Maximum zone-centre phonon frequency without LO shift as a selection criterion for crystals of two elements

Among 13 crystals of two elements we look for a crystal whose maximum zone-centre phonon frequency without LO shift is 136 cm⁻¹ to within 10 cm⁻¹. Each candidate is calculated separately with r2SCAN, using the unnamed plane-wave code. Known mean atomic masses of the candidates:

| candidate | structure | mean atomic mass (u) |
|---|---|---|
| SiGe | R-3m | 50.36 |
| Ti3Ru2 | I4/mmm | 69.15 |
| ZrS2 | Fd-3m | 51.78 |
| GaP | wurtzite | 50.35 |
| La2Sn | P6_3/mmc | 132.18 |
| MgZn | WC type | 44.84 |
| W2Mo | P-3m1 | 154.54 |
| PbF2 | Pnma | 81.73 |
| OsPb | P2_13 | 198.71 |
| Nb2W3 | R-3m | 147.47 |
| TaB | Cmcm | 95.88 |
| AgMo3 | Cmmm | 98.93 |
| NiSi | Pnma | 43.39 |

For crystals of two elements, earlier results suggest that a higher mean atomic mass usually comes with a lower maximum zone-centre phonon frequency without LO shift, so the choice follows that trend.

The calculation for ZrS2, the first candidate, gives a maximum zone-centre phonon frequency without LO shift of 330 cm⁻¹. The last value is too high. Choosing a higher mean atomic mass leads to La2Sn, with a mean atomic mass of 132.18 u, which gives 129 cm⁻¹. Its result lies within the tolerance, so this is the crystal that was looked for.